The target is a maximum gap near the Fermi level of 0.367 eV, within 0.060 eV, among 8 silver-doped crystals that contain selenium. Calculations with PBEsol in the unnamed code were done for one candidate at a time.

For each of the candidates, the change in volume per atom is known from previous calculations. These values are given below.

```
candidate,crystal structure,defect,change in volume (%)
KLiSe,P4/nmm,"Ag-doped, cell of 48 atoms",0.45
ZnSe,wurtzite,"Ag-doped, cell of 36 atoms",0.62
CuBSe2,I-42d,"Ag-doped, cell of 40 atoms",1.28
MnGa2Se4,I-4,"Ag-doped, cell of 35 atoms",-0.39
BeSe,zinc blende,"Ag-doped, cell of 54 atoms",1.64
Zn4CdTe4Se,Imm2,"Ag-doped, cell of 50 atoms",-0.56
MgSe,rock salt,"Ag-doped, cell of 54 atoms",0.08
Sn2Pb4Te5Se,P3m1,"Ag-doped, cell of 36 atoms",-2.02
```

In earlier results for silver-doped crystals that contain selenium, the change in volume per atom and the maximum gap near the Fermi level mostly rise together, with a larger change in volume per atom going with a larger maximum gap near the Fermi level, and this guided the choice.

The search started with Ag-doped CuBSe2, giving a maximum gap near the Fermi level of 1.379 eV.

As this is too high, a crystal with a smaller change in volume per atom was needed, and Ag-doped MnGa2Se4, at -0.39 %, gives 0.615 eV.

The last two results give a linear estimate of about -0.93 % for the change in volume per atom. Among those left, Ag-doped Zn4CdTe4Se comes nearest at -0.56 %, and its result is 1.008 eV.

Ag-doped Zn4CdTe4Se gives a result further from the target, which goes against the rule of thumb and shows that the change in volume per atom is not all that counts. The search continues below. Since the result is too high, I moved to Ag-doped Sn2Pb4Te5Se, whose change in volume per atom is smaller at -2.02 %, and this gives 0.399 eV.

Since this is within the tolerance, the search ended here with the crystal that was being looked for, having needed four runs.